Picking a crystal by its elastic constant C13 from crystals that contain silicon

Our task is to find, among 10 crystals that contain silicon, a crystal whose elastic constant C13 is 189 GPa, within 6 GPa. We use SevenNet-0 in SevenNet and calculate one candidate after another.

Earlier calculations give us the volume per atom of every candidate, listed here:

| candidate | structure | volume per atom (Å³) |
|---|---|---|
| Si9C | I-4 | 18.055 |
| Ti3Ta3Si2C4 | P3m1 | 12.564 |
| HfTiIn2Si2 | P-3m1 | 18.791 |
| WSiC2 | P-4m2 | 11.518 |
| Sr3LaSi8 | R32 | 23.242 |
| ZnSiN2 | P-6m2 | 10.315 |
| Li2HgSiTe4 | I-42m | 30.953 |
| Si9Ge | R3m | 20.682 |
| CdSiSbN | P3m1 | 20.999 |
| ZrCoNiSi2 | I-4m2 | 13.727 |

Earlier results for crystals that contain silicon show that those with a larger volume per atom mostly have a lower elastic constant C13. We use this to guide our choice.

We start with Si9Ge. Its elastic constant C13 comes out as 56 GPa.

To bring the value up, we go to a crystal with a smaller volume per atom: ZnSiN2, at 10.315 Å³. This gives 185 GPa.

This crystal matches the target of 189 GPa, so we are done after two runs.